The target is a shear modulus of 23.8 GPa, within 4.0 GPa, among 14 crystals that contain hafnium. Each candidate's shear modulus is calculated in turn with PET-OMat-S in UPET 0.3.1.

Previous calculations provide the formation energy for all candidates, as follows:

\begin{tabular}{lrr}
\hline
candidate & structure & formation energy (eV/atom) \\
\hline
Hf3Ga2W3 & R32 & -0.0125 \\
Zr3HfNb2C3N3 & Pm & -1.2600 \\
HfMoN2 & Imm2 & -0.9768 \\
YHfFe4 & F-43m & -0.1426 \\
HfMnP & P4/nmm & -1.0360 \\
HfTiTa2Si4 & Pmmm & -0.3494 \\
Zr2HfTiN4 & Cm & -1.7805 \\
ZrHf2WN4 & Cmmm & -1.3418 \\
ZrHf3CN & Amm2 & -0.9842 \\
Zr2Hf4Ni3Pt3Ge6 & Pmm2 & -0.8501 \\
Hf8Al2C3N3 & P3m1 & -1.1938 \\
ZrHf2TiC2N2 & P3m1 & -1.2187 \\
Hf3CN2 & P-3m1 & -1.5861 \\
HfCrSiC & R3m & -0.3156 \\
\hline
\end{tabular}

Among crystals that contain hafnium, a higher formation energy has mostly gone with a lower shear modulus in earlier results. That guided the choice here. For Hf3CN2, the first candidate, the result is 157.4 GPa. The value is too high, so a higher formation energy is needed. Hf3Ga2W3, at −0.0125 eV/atom, gives 25.7 GPa. So this crystal is the one that was wanted, and no further candidates need to be checked.